Which of 13 crystals that contain zinc has a formation energy of -2.286 eV/atom, within 0.090 eV/atom? The formation energy is calculated with r2SCAN in the unnamed code, one candidate at a time. From earlier calculations, the volume per atom is known for each candidate. The values are:

```
candidate             volume per atom (Å³)
Li5Zn2 (R-3m)                        15.96
MgZn6CdO8 (Cm)                       12.30
Na2Zn (I4/mcm)                       26.13
ZnCdGeS4 (Imma)                      20.30
ZnSnAsP (R3m)                        23.96
MgZnO2 (R3m)                         11.83
Zn2Ag (P6_3/mmc)                     15.01
NaTa3Zn2O10 (P4/mmm)                 13.86
ZnAl3GaCdO8 (R3m)                    10.20
ThLaZn4 (Pmma)                       21.96
ZnIn2SnO6 (R3)                       12.05
ZnCd3O4 (Pm-3m)                      12.34
BaZnSi (P6_3/mmc)                    26.90
```

The choice of the next candidate follows a trend from earlier results for crystals that contain zinc: where the volume per atom is larger, the formation energy is mostly higher as well.

The first candidate is MgZn6CdO8. Its formation energy comes out as -1.715 eV/atom. The result exceeds the target. Next comes MgZnO2, whose volume per atom is smaller at 11.83 Å³. Result: -2.233 eV/atom. This matches -2.286 eV/atom within the tolerance. The search ends here.